Searching crystals of space group Pm for a target minimum direct gap

The task is to find, among 11 crystals of space group Pm, the one with a minimum direct gap of 0.70 eV within 0.07 eV. Calculations with LDA in VASP 6.6.1 treat the candidates one by one.

The following table gives the volume per atom of each candidate from earlier calculations.

| candidate | volume per atom (Å³) |
|---|---|
| Zn5Hg3S8 | 20.8 |
| KNaH4N2 | 10.7 |
| Al2InBAs4 | 21.0 |
| Zn5CdHg2Te8 | 29.3 |
| BaSrTe2O6 | 16.6 |
| Si5PbN8 | 11.2 |
| SiGe | 21.1 |
| Cd8Se3S5 | 25.2 |
| Sn2SeS3 | 22.6 |
| Si7Ge | 20.1 |
| Zn5CdHg2Se8 | 23.9 |

For crystals of space group Pm, earlier results link a larger volume per atom to a smaller minimum direct gap in most cases. The choice of the next candidate follows this trend.

A calculation for Al2InBAs4, the first candidate, gives a minimum direct gap of 0.51 eV. That is too low, so the next candidate has a smaller volume per atom: Zn5Hg3S8, with a volume per atom of 20.8 Å³. It gives 0.69 eV. With this match, the search concludes after two runs.